The task: among 10 crystals of space group P4/nmm, find one whose mean nearest-neighbour distance is 2.97 Å, within 0.02 Å. We run PBEsol in the unnamed plane-wave code for one crystal at a time. The table below gives the known mean atomic mass of each candidate.

```
candidate,mean atomic mass (u)
LiAlGe,35.52
CsNaSe,78.29
SiSnS,59.62
KLaMoO4,48.28
KAlGe,46.24
YInPt2Sb,143.13
AlAg,67.43
NaAlGe,40.87
Bi,208.98
TiVSi,42.30
```

Among crystals of space group P4/nmm, a higher mean atomic mass mostly goes with a larger mean nearest-neighbour distance, according to earlier results. That helps us pick the next candidate.

1. The first candidate is KAlGe. Its mean nearest-neighbour distance comes out as 2.85 Å.
2. The result is too low. We move to a higher mean atomic mass and take AlAg (67.43 u). It gives 2.78 Å.
3. The result for AlAg moved away from the target. That goes against the rule of thumb. So the mean atomic mass is not all that counts. The search goes on. We are below the target. So we look for a higher mean atomic mass. CsNaSe, at 78.29 u, gives 2.98 Å.

It meets the target within the tolerance. We have found our crystal.